**Tuning Zn3HgS4 (Pm) to a set minimum direct gap through the pressure**

Question: at which pressure does the minimum direct gap of Zn3HgS4 (Pm) reach 1.155 eV, within 0.010 eV? Calculations with PBEsol in VASP answer it. Runs are available only at 0, 1.5, 3, 4.5 and 6 GPa.

The search starts at 6 GPa. The result is 1.271 eV. Since the first value was too high and came from an end setting, the search can only move one way. It moves to 3 GPa, which gives 1.186 eV. A straight line through the last two runs reaches the target at about 1.9 GPa. The nearest setting available is 1.5 GPa. It gives 1.138 eV. The search ends without a match. 1.5 GPa and 3 GPa are neighbours, and 1.155 eV falls between their results. Neither is close enough. Closest: 1.5 GPa at 1.138 eV. Linear interpolation puts the target near 2.0 GPa.

For reference, the table repeats all runs in the order they were carried out.

```
pressure (GPa)  minimum direct gap (eV)
6                                 1.271
3                                 1.186
1.5                               1.138
```